The task is to find the thickness of a film with (100) faces at which the band gap of Ga2AsP (P-4m2) reaches 1.57 eV, within 0.04 eV. HSE06@PBE calculations in GPAW 26.7.0 provide the answer. A prior PBEsol relaxation fixes the structures used here. The available runs cover 5.9, 9.8, 13.7 and 17.7 Å and no settings in between.

Starting at 13.7 Å, the result is 1.44 eV. The value falls short of the target. A single run gives no direction, so we try 17.7 Å next and get 1.55 eV. This lies within the tolerance around the target of 1.57 eV, so the search stops after two runs.